Target: a mean nearest-neighbour distance of 2.3794 Å, within 0.0300 Å, among 14 crystals that contain zinc. Each candidate is calculated in turn with LDA in CP2K.

For all candidates, the mean atomic mass is known beforehand:

| candidate | mean atomic mass (u) |
|---|---|
| ZnSiB2C (Pmn2_1) | 25.42 |
| Zn3GaNi3Sb (Amm2) | 70.46 |
| ZnPb5SeS5 (P2) | 111.72 |
| MgZnTe2 (P-4m2) | 86.22 |
| Mg3Zn5Te2Se6 (P1) | 70.55 |
| ZnPbTe2 (P6_3mc) | 131.94 |
| Zn4TeSeS2 (Cm) | 66.53 |
| Zn6TeSeS4 (P3m1) | 60.59 |
| Zn3SeS2 (I-4m2) | 56.54 |
| Mg2ZnCdS4 (I-42m) | 44.33 |
| ZnCd3Se8 (R-3) | 86.20 |
| MgZnO2 (Pmc2_1) | 30.42 |
| Zn2Al2GaInO8 (C2/m) | 35.52 |
| ZnCoAsBr (R3m) | 69.78 |

Among crystals that contain zinc, a higher mean atomic mass has mostly gone with a larger mean nearest-neighbour distance in earlier results. The search uses this as a guide. The mean nearest-neighbour distance of ZnPb5SeS5, the first candidate, comes out as 2.6293 Å. This is too high, so a crystal with a lower mean atomic mass is next: MgZnTe2, at 86.22 u. It gives 2.6629 Å. MgZnTe2 takes the result further from the target, contrary to expectation from its mean atomic mass. Other factors matter, and the search continues. Since the value exceeds the target, Zn3SeS2 follows, with a lower mean atomic mass (56.54 u) and a result of 2.3250 Å. Linear estimation from the last two results suggests a mean atomic mass near 61.32 u. Among the remaining crystals, Zn6TeSeS4 with 60.59 u is closest and gives 2.3313 Å. This is too low, so a crystal with a higher mean atomic mass is next: Zn4TeSeS2, at 66.53 u. It gives 2.3595 Å. The result is within tolerance, and the search ends with this crystal after five runs.